At which pressure does the heat capacity at 300 K of MoSi2 (I4/mmm) attain 20.7 J/(K·mol of atoms), within a tolerance of 0.1 J/(K·mol of atoms)? This question is addressed by PET-OMAD-S calculations in UPET. In the present work, only the settings 0, 5, 10 and 15 GPa were accessible to calculation.

The search starts at 0 GPa and returns 21.5 J/(K·mol of atoms).

A result that is too high at the outermost setting leaves only one direction open. The subsequent run therefore used 10 GPa, for which the value was 21.0 J/(K·mol of atoms).

A linear estimate based on the last two runs places the target near 16.0 GPa. The closest available setting is 15 GPa, which yields 20.7 J/(K·mol of atoms).

This falls within the tolerance, and the search is accordingly concluded.